Using MACE-MPA-0 in MACE, we search for the share of Mg replaced by Cd that gives MgZnS2 (P3m1) a lattice parameter c of 6.507 Å, within 0.010 Å. At settings other than 0, 33.3, 66.7 and 100 %, no runs could be done.

The search begins at 100 %, and the result there is 6.632 Å. With the first run at the limit of the range and its value too high, only the settings on the far side were left to try. 66.7 % came next and gave 6.575 Å. The last two runs give a linear estimate of about 27 %. The nearest setting to this is 33.3 %, where the result is 6.503 Å. The difference from the target is within the tolerance, and the search was complete after three runs.